Which of 14 crystals that contain potassium has a band gap of 6.320 eV, within 0.200 eV? We calculated the band gap with PBE0@PBE in GPAW, one candidate at a time. We took the structures from earlier relaxations with PBEsol.

The mean atomic mass of each candidate is known and given in the table.

```
candidate   structure  mean atomic mass (u)
K3NbO8          I-42m                  28.2
K2Hg3Sn2S8         C2                  78.3
CsKSiF6         F-43m                  34.9
KTlI2           P-3m1                 124.3
KTlBr2          P-3m1                 100.8
KI          rock salt                  83.0
KNbO3            P4mm                  36.0
K3TaO8          I-42m                  35.5
KAsO2            Pbcm                  36.5
CsKY2Cd2N4      I-42m                  63.1
K2MgCl2F2      I4/mmm                  30.2
K2TaNbO6        Fm-3m                  44.8
K2ZnCl2F2      I4/mmm                  36.1
Rb3KCl4         Pm-3m                  54.7
```

Earlier results for crystals that contain potassium show that those with a higher mean atomic mass mostly have a smaller band gap. We used this to guide the choice.

CsKSiF6 was calculated first. It gives 10.189 eV.

The result exceeds the target. KI, with its higher mean atomic mass of 83.0 u, gives 5.707 eV.

The linear estimate for the mean atomic mass is 76.4 u. Among those left, K2Hg3Sn2S8 is closest, at 78.3 u. Its value is 2.894 eV.

For K2Hg3Sn2S8, the value went the wrong way. The mean atomic mass alone does not decide the result. To raise the result, we chose K3TaO8, whose mean atomic mass is lower (35.5 u). This gives 6.386 eV.

It is therefore the crystal we were looking for. The search took four runs.